The task is to find the share of As replaced by P that brings the cohesive energy of BAs (wurtzite) to 5.3 eV/atom. A deviation of up to 0.1 eV/atom is accepted. We use r2SCAN in VASP. All structures were first relaxed with HSE06. The calculations here used those structures. We can compute results at 0, 50, 75 and 100 %, and at no other setting.

We start at 50 %. The result is 4.9 eV/atom. The result falls short of the target. We need a second point to find the direction. At 75 % we get 5.1 eV/atom. This moved toward the target, but not far enough. We go further, to 100 %. The result is 5.3 eV/atom. With 5.3 eV/atom at 100 %, the target is met. This took three runs.